## Setting the uniaxial stress of TiW (Cmmm) by varying the strain along [010] under uniaxial stress

Which strain along [010] under uniaxial stress gives TiW (Cmmm) a uniaxial stress of 5.83 GPa, allowing 0.70 GPa? The answer comes from calculations with r2SCAN, run in VASP. Runs can only be done at -3, -1.5, +1.5 and +3 %. Nothing in between is available.

A first run at +1.5 % gives a value of 3.18 GPa. We know that more stretching needs more tensile stress. With the value so far too low, the next setting to try is +3 %. It gives 5.87 GPa.

This lies within the tolerance, and the search ends. Interpolation puts the setting for exactly 5.83 GPa at roughly +2.98 %.